**Finding the biaxial strain in the (001) plane at which WP2 (C2/m) has the desired mean nearest-neighbour distance**

For WP2 (C2/m), the biaxial strain in the (001) plane is sought at which the mean nearest-neighbour distance equals 2.381 Å to within 0.001 Å. The calculations use PBE in VASP 6.6.1. The runs are restricted to the settings -1.5, -1, -0.5 and 0 %. Intermediate values cannot be computed.

The initial run at 0 % gives a value of 2.396 Å. The value obtained is too high. Physically, stretching a crystal usually moves its atoms apart. The search accordingly proceeds to -0.5 %, with a result of 2.391 Å. The last two runs, joined by a straight line, point to about -1.50 %. At -1.5 %, the nearest setting available, the result is 2.381 Å. This agrees with the target of 2.381 Å within the tolerance. The search stops.

A summary of the runs, in the sequence in which they were made, is given below.

\begin{tabular}{lr}
\hline
strain (\%) & mean nearest-neighbour distance (Å) \\
\hline
0 & 2.396 \\
-0.5 & 2.391 \\
-1.5 & 2.381 \\
\hline
\end{tabular}